The search concerned 8 crystals of space group R3m that contain chlorine. A maximum atomic spin moment of 1.353 μB, with a tolerance of 0.100 μB, was to be found, and the candidates were calculated one at a time at the PBE level with VASP 6.6.1.

The candidates are listed below together with their mean nearest-neighbour distance, taken from earlier calculations.

```
candidate    mean nearest-neighbour distance (Å)
Cs2RhI3Cl3                                2.8002
K2MoBr3Cl3                                2.7195
CrCuAsCl                                  2.3846
MnCdAsCl                                  2.5388
K2ReBr3Cl3                                2.7047
Cs2IrI3Cl3                                2.8074
Na2MoBr3Cl3                               2.5655
Cs2MoBr3Cl3                               2.7722
```

In earlier results for crystals of space group R3m that contain chlorine, candidates with a larger mean nearest-neighbour distance mostly showed a smaller maximum atomic spin moment. The search is directed accordingly.

A first calculation for Cs2RhI3Cl3 gave 0.410 μB. The value falls short of the target. Accordingly, K2ReBr3Cl3, whose mean nearest-neighbour distance is smaller at 2.7047 Å, was calculated next and yielded 2.346 μB. A linear estimate from the last two results placed the target at a mean nearest-neighbour distance of about 2.7537 Å. The nearest candidate left was Cs2MoBr3Cl3 (2.7722 Å), which gave 1.675 μB. The search was ended without a match. From the results obtained so far and the rule by which the search was guided, the mean nearest-neighbour distance of the wanted crystal is expected to lie between 2.7722 Å and 2.8002 Å, but none of the untried candidates falls in that interval. The closest result was obtained for Cs2MoBr3Cl3, with 1.675 μB.